## Screening of crystals that contain silver for a target maximum zone-centre phonon frequency without LO shift

The question addressed was which of 12 crystals that contain silver attains a maximum zone-centre phonon frequency without LO shift of 374.9 cm⁻¹, within 40.0 cm⁻¹. The maximum zone-centre phonon frequency without LO shift was calculated successively for single candidates, using SevenNet-l3i5+D3(BJ) with SevenNet.

The volume per atom of each candidate is known from earlier calculations and is listed below.

```
candidate   structure  volume per atom (Å³)
CuAgCl2          P3m1                  21.8
AgBiO2           P4mm                  15.2
Na3Ag2Cl5        C2/m                  21.5
Li3AgH4          R-3m                   8.6
Li3AgCl4         R-3m                  17.3
LaAgSeO          P3m1                  23.1
InAgH4O4         P2/m                  10.1
Li3AgF4          R-3m                   9.6
LiTaNbAgO6         R3                  12.3
Li3AgBr4         R-3m                  20.8
YAgI2F2           R3m                  25.6
ZnAg2SnS4       I-42m                  22.6
```

For crystals that contain silver, it was found earlier that the maximum zone-centre phonon frequency without LO shift is mostly lower where the volume per atom is larger. This trend is used in selecting candidates.

The first candidate was ZnAg2SnS4, for which a maximum zone-centre phonon frequency without LO shift of 324.2 cm⁻¹ was obtained. The value falls short of the target. Accordingly, CuAgCl2, whose volume per atom is smaller at 21.8 Å³, was calculated next and yielded 267.9 cm⁻¹. Against expectation, the value for CuAgCl2 lies further from the target. Evidently the volume per atom does not determine the outcome alone. The search was continued. Since the last result was too low, a candidate with a smaller volume per atom was taken. For Li3AgBr4 (20.8 Å³), 331.1 cm⁻¹ was obtained. A result below the target was obtained, so Li3AgCl4 was selected, having a smaller volume per atom of 17.3 Å³. The calculation gave 404.3 cm⁻¹. This crystal meets the tolerance and is recorded as the result of the search, which required four runs.